Matching a required mean nearest-neighbour distance within crystals that contain lead

This entry searches 10 crystals that contain lead for a mean nearest-neighbour distance of 2.765 Å within 0.040 Å, calculating one candidate at a time by LDA in Quantum ESPRESSO 7.5. The table below gives the known mean atomic mass of all candidates.

| candidate | mean atomic mass (u) |
|---|---|
| SnPbTe2 (P4/mmm) | 145.3 |
| SnPb3Te4 (Pm-3m) | 156.3 |
| FePb2I6 (Fm-3m) | 136.8 |
| Sc3GaPb (Pm-3m) | 82.4 |
| Pb4Te3Se (R-3m) | 161.3 |
| W2Pb3O9 (R-3c) | 80.9 |
| SnPbO3 (cubic perovskite) | 74.8 |
| La3PbTe4 (Pm-3m) | 141.8 |
| ZrPbS3 (Pnma) | 78.9 |
| Pb2TeS (P4/mmm) | 143.5 |

Among crystals that contain lead, a higher mean atomic mass has mostly gone with a larger mean nearest-neighbour distance in earlier results. I let this guide which candidate to try.

1. Pb4Te3Se comes first and gives 3.126 Å.
2. That is too high, so I turn to a crystal with a lower mean atomic mass: FePb2I6, whose mean atomic mass is 136.8 u. It gives 2.753 Å.

This is the crystal I was looking for.